For SiGe (Ama2), we need the strain along [100] under uniaxial stress at which its maximum zone-centre phonon frequency without LO shift comes to 486.9 cm⁻¹ within 0.8 cm⁻¹. We find it with r2SCAN runs in VASP 6.6.1. The available settings are -1.6, -0.8, 0, +0.8 and +1.6 %, and runs are limited to these.

A first run at 0 % returns 477.5 cm⁻¹. That is too low, and one run does not show which way to go, so a second run follows at +1.6 %. It gives 471.5 cm⁻¹. Drawing a straight line through the last two points puts the target near -2.51 %. We run the closest available setting, -1.6 %, and get 486.8 cm⁻¹. Since this falls within the tolerance, no further run is needed.